# How a crystal with a target band gap is picked out from sheets that contain hafnium

The task is to find which of 13 sheets that contain hafnium has a band gap of 1.085 eV, within 0.060 eV. For this, the band gap of one candidate after another is calculated with r2SCAN+D3(BJ), using VASP.

For each candidate, the mean nearest-neighbour distance has been calculated before. The values are as follows.

```
candidate            form  mean nearest-neighbour distance (Å)
ZrHfSn2S8        2 layers                                2.539
ZrHfTiS6     single layer                                2.470
ZrHf2Te2S4       2 layers                                2.608
Hf4TiSnS12       2 layers                                2.501
ZrHfTe2Se2   single layer                                2.742
HfS3         single layer                                2.322
Hf2Sn2Se5S3      2 layers                                2.608
HfWSe4           2 layers                                2.572
HfSnSe2S2    single layer                                2.599
HfSnSe4      single layer                                2.680
HfTe2        single layer                                2.883
HfS2         single layer                                2.537
ZrHfSe3S     single layer                                2.609
```

Among sheets that contain hafnium, a larger mean nearest-neighbour distance has mostly been found together with a smaller band gap in earlier results. The search is guided by this rule. The first candidate is HfTe2, for which a band gap of 0.000 eV is obtained. This result is too low, so a crystal with a smaller mean nearest-neighbour distance is chosen next: HfSnSe4, whose mean nearest-neighbour distance is 2.680 Å. It gives 0.000 eV. The value is too low. The next candidate is therefore Hf4TiSnS12, whose mean nearest-neighbour distance of 2.501 Å is smaller, and 0.815 eV is found for it. By a linear estimate through the last two points, a mean nearest-neighbour distance of about 2.442 Å would be needed. Of the candidates not yet calculated, ZrHfTiS6 comes nearest, at 2.470 Å, and its result is 1.071 eV. The target, 1.085 eV, is met within the tolerance, so the search ends with this crystal after four runs.